## Setting the mean nearest-neighbour distance of GaS (single layer) by adjusting the biaxial strain in its plane

The mean nearest-neighbour distance of GaS (single layer) depends on the biaxial strain in its plane, and the task is to find the setting at which it equals 2.356 Å within 0.002 Å. All calculations use CHGNet 0.3.0 in the chgnet package. It should be kept in mind that the runs are restricted to the settings -3, -1.5, 0, +1.5 and +3 %.

The initial run is made at -1.5 % and gives 2.350 Å.
Stretching a crystal usually moves its atoms apart, as is known from physics. With the current value too low, this fixes the side on which the next setting lies, and +1.5 % was therefore run. Its result was 2.373 Å.
The target lies between the results at -1.5 % and +1.5 %, so the next run is made at 0 %, between the two. It gives 2.357 Å.
The value now agrees with the target of 2.356 Å within the tolerance, and the search is complete after three runs.